Which share of C replaced by Si gives TaC (rock salt) the wanted volume per atom

I looked for the share of C replaced by Si that gives TaC (rock salt) a volume per atom of 11.306 Å³, allowing 0.300 Å³ either way. The calculations use PBE in VASP. The available runs cover 0, 25, 50, 87.5 and 100 % and nothing in between.

Starting at 100 %, I obtain 17.090 Å³. My first run used a setting at one end of the available range, and the value came out too high. That left only the settings on one side. I ran 87.5 % next, and it gave 16.502 Å³.

Since the last step fell short, I continue to 50 % and get 14.174 Å³. A straight line through the last two runs reaches the target at about 4 %. The nearest setting available is 0 %, which gives 11.231 Å³. That is close enough, so no further runs were needed.

All runs described above are listed below in the order I made them.

```
share replaced (%)  volume per atom (Å³)
100                               17.090
87.5                              16.502
50                                14.174
0                                 11.231
```